At which share of Al replaced by In does the mean nearest-neighbour distance of Al2O3 (R-3c) reach 2.00 Å, within 0.01 Å? Calculations with PBEsol in VASP answer this. Calculations are available only at the following settings: 0, 25, 50, 75 and 100 %.

The first run, at 25 %, gives 1.90 Å. This is too low, and a single run does not show which way to go. So a second run is made at 75 %. It gives 2.00 Å. The search therefore ends after two runs, since the result is within the tolerance.